# TaAl3 (I4/mmm): setting the mean nearest-neighbour distance by changing the biaxial strain in the (001) plane

This search looks for the biaxial strain in the (001) plane at which the mean nearest-neighbour distance of TaAl3 (I4/mmm) comes to 2.78 Å, within 0.01 Å. Each run uses BEEF-vdW in VASP. Only the values -1, 0, +1 and +2 % can be sampled in the calculations.

At 0 %, the first run gives 2.73 Å. The value so far is too low. We know that stretching a crystal usually moves its atoms apart. The next run therefore used +2 %. It gave 2.78 Å. This meets the target of 2.78 Å within the tolerance. The search ends.